# Which of the films that contain oxygen meets the electron affinity requirement

Which of 11 films that contain oxygen has an electron affinity of 4.5 eV, within 0.1 eV? To answer this, the electron affinity is calculated with WC in SIESTA for one candidate after another. All calculations used structures that had been relaxed beforehand with PBE.

Previous calculations provide the band gap for all candidates, summarised here.

```
candidate         crystal structure    film  band gap (eV)
LaAlO3(100)                  I4/mcm  10.8 Å            3.7
AlInCu2O4(010)                 C2/m   6.2 Å            0.5
CrO2(001)                  P4_2/mnm   4.4 Å            0.6
MgZn2HgO4(11-20)               P3m1   5.0 Å            1.3
HfO2(100)                  P4_2/nmc  10.8 Å            3.7
NaCuO2(010)                    C2/m   6.9 Å            0.4
Mg2ZnCdO4(010)                   Cm   8.4 Å            1.6
LaClO(100)                   P4/nmm   8.3 Å            4.3
Ba2ZnMoO6(110)                Fm-3m  11.6 Å            1.9
MgZnO2(11-20)                  P3m1   8.2 Å            2.1
KCaCO3F(11-20)                P-6m2   5.2 Å            4.4
```

Since earlier results for films that contain oxygen mostly pair a larger band gap with a smaller electron affinity, the band gap of each candidate serves as a guide to its electron affinity. First, KCaCO3F(11-20) is calculated, giving 0.9 eV. The result is below the target. We therefore move to a crystal with a smaller band gap, namely AlInCu2O4(010) (0.5 eV), which gives 4.5 eV. This meets the target: AlInCu2O4(010) gives 4.5 eV. In total, two runs were needed.